Controlling the minimum direct gap of Rb3Na2Br5 (I4/mmm) through the pressure

To locate the pressure giving a minimum direct gap of 5.01 eV (within 0.04 eV) for Rb3Na2Br5 (I4/mmm), a series of SCAN calculations was run in VASP. All crystal structures had been relaxed with PBE before these calculations. The grid of settings comprised 0, 2, 4, 6 and 8 GPa only.

A first calculation was made at 0 GPa and gave 4.40 eV.
A value that was too low came from the first run, which used an extreme setting. The remaining settings all lay on one side, so 2 GPa was taken next, with a result of 4.67 eV.
From the last two points, a linear estimate put the target at roughly 4.5 GPa. The closest setting, 4 GPa, was used next and gave 4.86 eV.
A linear estimate from the last two runs placed the target near 5.6 GPa, so the next run was made at 6 GPa, the closest available setting. It gave 5.02 eV.
The target was met at 6 GPa, where the calculation gave 5.02 eV.